Goal: among 10 crystals of space group I4/mcm, find one with a Debye temperature of 124.65 K within 5.00 K. Each candidate is calculated in turn with PBEsol using VASP 6.6.1. Earlier calculations give the volume per atom of each candidate:

```
candidate	volume per atom (Å³)
KAuF4	17.2
InTlSe2	27.2
InAgI2	31.3
Hf2Ga	19.1
AlInTe2	28.9
SrSe2	26.7
K3CdH5	18.2
Hf2Si	18.1
KHCl2	23.1
KInSe2	27.8
```

The choice is guided by earlier results for crystals of space group I4/mcm: where the volume per atom is larger, the Debye temperature is mostly lower. With KHCl2 as the starting point, the result is 240.81 K. Too high. Turning to a larger volume per atom, the next candidate is AlInTe2 (28.9 Å³), which gives 194.96 K. With the value too high, InAgI2 is tried next for its larger volume per atom of 31.3 Å³. Result: 125.82 K. The search ends here, after three runs: this crystal meets the target, 124.65 K.